We look for the pressure that brings the volume per atom of KLiSn4Cl10 (I422) to 22.28 Å³. A deviation of 0.20 Å³ is allowed. The method is PBEsol, in CP2K 2026.2. We can run the calculation at 0, 1.5, 3 and 4.5 GPa only.

We begin at 0 GPa and get 26.02 Å³. The result is too high. Recall that pressure lowers the volume per atom. We therefore try 3 GPa and get 23.20 Å³. The last two runs give a straight line. It reaches the target at about 4.0 GPa. We run at 4.5 GPa, the nearest setting, and get 22.36 Å³. That is close enough. The search took three runs.